The question is which biaxial strain in the (0001) plane gives TiMnO3 (R-3) a minimum direct gap of 2.941 eV, allowing 0.020 eV. It is settled by HSE06 calculations in VASP. Relaxed structures served as input, obtained beforehand with PBEsol. Of all possible settings, only -4.5, -3, -1.5 and 0 % are covered by calculations.

The search begins at 0 %, with a result of 3.191 eV. Too high a value at the very first setting, which lies at one end of the range, leaves settings on one side only. Of these, -3 % is tried next and gives 2.935 eV.

The search is complete after two runs, since the result lies within the tolerance. For exactly 2.941 eV, interpolating between runs gives a setting of about -2.93 %.